Screening films that contain tellurium for a chosen work function

Let's find a crystal among 11 films that contain tellurium whose work function is 4.801 eV, within 0.020 eV. We run VASP 6.6.1 with r2SCAN on one candidate at a time. We start from what earlier calculations tell us about the mean nearest-neighbour distance of each candidate:

| candidate | crystal structure | film | mean nearest-neighbour distance (Å) |
|---|---|---|---|
| PdTe(10-10) | NiAs type | 7.2 Å | 2.7341 |
| In2TeSe(11-20) | R-3m | 6.4 Å | 2.8991 |
| Cd2TeSe(100) | P4/nmm | 6.2 Å | 2.7323 |
| TaTe4(100) | P4/mcc | 19.9 Å | 2.8872 |
| ReMoTe2S2(110) | Imm2 | 5.0 Å | 2.4736 |
| Pb3TeSe2(010) | C2/c | 6.6 Å | 3.0383 |
| PbTe(010) | NiAs type | 3.9 Å | 3.1568 |
| GaSnTe2(110) | P4/mmm | 6.1 Å | 2.8831 |
| Sn3TeSe2(100) | Immm | 6.5 Å | 2.9143 |
| PtTe(10-10) | NiAs type | 14.6 Å | 2.7834 |
| Sn3Te2Se(010) | C2/m | 6.6 Å | 2.9769 |

Earlier results give a useful rule for films that contain tellurium: where the mean nearest-neighbour distance is larger, the work function is mostly smaller. We let this guide the choice. We start with In2TeSe(11-20), and its work function comes out as 4.609 eV. With the value below the target, PdTe(10-10) is tried next for its smaller mean nearest-neighbour distance of 2.7341 Å. The result is 4.870 eV. From the last two results, a straight line says we need a mean nearest-neighbour distance of roughly 2.7777 Å. Among the remaining crystals, PtTe(10-10) is nearest with 2.7834 Å. Its result is 4.794 eV. So this crystal is the one we wanted, and we are done.